We want the share of S replaced by Te at which the mean nearest-neighbour distance of NbWS4 (single layer) reaches 2.41 Å, within 0.02 Å, and we find it with PBEsol calculations in GPAW. The settings we can actually compute are 0, 25, 50, 75 and 100 %, and that is the full list.

Running first at 50 %, we get 2.51 Å.

That is too high, and one run doesn't tell us which way to go, so we try 0 % next, which gives 2.41 Å.

That falls inside the tolerance around the target, and we are done after two runs.